Finding the biaxial strain in the (100) plane that gives HfPtS4 (P2/m) a chosen strain normal to the plane

The goal is to find the biaxial strain in the (100) plane that gives HfPtS4 (P2/m) a strain normal to the plane of -2.1 %, within 0.2 %. Calculations with rev-vdW-DF2 in Quantum ESPRESSO are used for this. Results can be computed for -2.4, -1.2, +1.2 and +2.4 %, but not for any other setting.

A first run is made at +1.2 %. It gives -1.1 %. So far the result is too high. Since a crystal that is stretched in a plane usually gets thinner across it, the next setting should be +2.4 %. The run with +2.4 % gives -2.2 %. This value is close enough to -2.1 %. No further runs are needed. Interpolation between the runs suggests that -2.1 % is reached exactly at about +2.29 %.